This section describes a search for the share of Si replaced by Ge that brings the shear modulus of SiC (zinc blende) to 164.1 GPa, with a tolerance of 2.0 GPa. All runs use PBEsol in VASP. Calculations can be performed only at 0, 25, 50, 75 and 100 %.

A first calculation at 100 % yields 152.7 GPa. Because the first run was placed at the end of the available range and its value was too low, the search is restricted to the settings on one side. The next run uses 75 %, and 159.5 GPa is obtained. The last two runs are joined by a straight line, which meets the target at roughly 58 %. A run at 50 %, the nearest available setting, yields 167.5 GPa. A setting within the tolerance is not found. The results for the adjacent settings 50 % and 75 % lie on either side of the target of 164.1 GPa, each outside the tolerance. Of the two, 50 % is closer, at 167.5 GPa. The target is estimated to be reached at about 61 % by a straight line between them.